## Locating a given elastic constant C11 among crystals that contain magnesium

Out of 12 crystals that contain magnesium, the search looks for one with an elastic constant C11 of 197.4 GPa ± 6.0 GPa. Each candidate is calculated in turn with MACE-MPA-0 in MACE. For reference, the formation energies of the candidates, taken from earlier calculations, are as follows.

| candidate | formation energy (eV/atom) |
|---|---|
| MgZrB2O6 (R-3) | -2.9465 |
| MgTiNi2Bi2 (R3m) | -0.2398 |
| MgHfIn2O6 (P-6m2) | -2.3299 |
| MgPb6Se7 (R-3m) | -0.6490 |
| Mg4Te2SeS (P3m1) | -1.0852 |
| LiMgGa2Ge2 (P3m1) | -0.1460 |
| Mg2Zn5O7 (R3m) | -1.9058 |
| MgRh (CsCl type) | -0.4749 |
| Mg6Sb3As (R-3m) | -0.3157 |
| MgGeBiN (P3m1) | -0.1254 |
| Mg6TeS5 (P3m1) | -1.3101 |
| BaCaMg2O4 (P4/mmm) | -2.5203 |

For crystals that contain magnesium, earlier results indicate that formation energy and elastic constant C11 mostly move in opposite directions. Candidates with a higher formation energy are therefore expected to have a lower elastic constant C11. The search starts with MgRh, which gives 162.8 GPa. Too low, so the search moves to a lower formation energy. Mg4Te2SeS, with -1.0852 eV/atom, gives 65.4 GPa. The result for Mg4Te2SeS does not follow the rule of thumb and lies further from the target. The formation energy alone is thus an incomplete guide. Since the result is below target, MgZrB2O6 is chosen for its lower formation energy of -2.9465 eV/atom. It gives 288.5 GPa. The straight line through the two most recent results reaches the target at a formation energy of about -2.1865 eV/atom. MgHfIn2O6, whose formation energy of -2.3299 eV/atom is nearest, yields 177.4 GPa. On a straight line through the last two points, the target corresponds to a formation energy of approximately -2.4409 eV/atom. The nearest remaining crystal, BaCaMg2O4 (-2.5203 eV/atom), gives 197.4 GPa. The result is close enough to 197.4 GPa, so this is the crystal that was looked for. The search took five runs.